Selecting among crystals that contain aluminium by band gap

A band gap of 9.810 eV, to within 0.200 eV, is sought among 12 crystals that contain aluminium. Each candidate in turn is calculated with HSE06 in VASP 6.6.1. The geometries were taken from an earlier relaxation with PBE.

Known values of mean atomic mass for the candidates are as follows.

```
candidate	structure	mean atomic mass (u)
AlAsO4	P3_221	28
AlBAs2	P-4m2	47
Sc2Al3GaN6	P-1	27
ScAlGa2N4	Pm	33
AlGaIn4As6	C222	84
CaLiAlF6	P-31c	21
AlInCu2O4	C2/m	42
Al3GaBi2Sb2	C2	102
Al3P2N	I-4m2	26
InAlN2	Pmn2_1	42
Al6SbAs3P2	Cm	48
Al2Ga3Sb2As3	R3m	73
```

Among crystals that contain aluminium, a higher mean atomic mass has mostly gone with a smaller band gap in earlier results, and the choice of candidates is guided by this. For Al3P2N, the first candidate, the band gap comes out at 1.603 eV. That falls short, so the next candidate is CaLiAlF6, with a lower mean atomic mass of 21 u. The calculation gives 9.905 eV. The search therefore ends here, after two runs, with this crystal as the answer.